### Setting the mean nearest-neighbour distance of Na3TaNb2O9 (P-3m1) by varying the pressure

At which pressure does the mean nearest-neighbour distance of Na3TaNb2O9 (P-3m1) reach 2.142 Å, within 0.002 Å? Runs with PET-OMat-S in UPET answer this. The available settings are 0, 5, 10 and 15 GPa. No other setting can be run.

A first run at 0 GPa yields 2.160 Å. It is known that pressure usually brings the atoms closer together. Because the current value is too high, the next run used 10 GPa and obtained 2.125 Å. By a straight line through the last two runs, the target lies at about 5.1 GPa. Taking the nearest setting, 5 GPa, the result is 2.142 Å. Since the result is within the tolerance, the search ends.